## Identification of a crystal with a target formation energy among crystals of space group P-6m2

For a set of 10 crystals of space group P-6m2, a candidate with a formation energy of -1.44 eV/atom, within 0.06 eV/atom, was sought. The calculations were performed with Quantum ESPRESSO 7.5 and PBEsol, one candidate at a time. For each candidate, the mean nearest-neighbour distance obtained in earlier calculations is summarized in the table below.

| candidate | mean nearest-neighbour distance (Å) |
|---|---|
| AlGaAg2O4 | 1.9921 |
| Na2LiCuS2 | 2.5071 |
| BaNi4Si2Pb | 2.4873 |
| Sc3GaN4 | 2.0936 |
| CoRu3 | 2.5588 |
| Co2SO | 2.1501 |
| Ti12In2SiSn | 2.8193 |
| ZnIn2SnO6 | 2.0381 |
| Co3Ir | 2.4694 |
| Sc3InN4 | 2.1374 |

Among crystals of space group P-6m2, a larger mean nearest-neighbour distance has been found in earlier results to go mostly with a higher formation energy, and the selection was guided accordingly.

For Co2SO, the first candidate, the formation energy was calculated as -0.45 eV/atom.

The value being above the target, the next candidate was AlGaAg2O4, which has a smaller mean nearest-neighbour distance (1.9921 Å). It gave -1.65 eV/atom.

According to a linear estimate, the target corresponded to a mean nearest-neighbour distance of about 2.0198 Å. The next candidate was ZnIn2SnO6 (2.0381 Å), which gave -1.48 eV/atom.

This crystal matches the target of -1.44 eV/atom within the tolerance and was accordingly taken as the result of the search.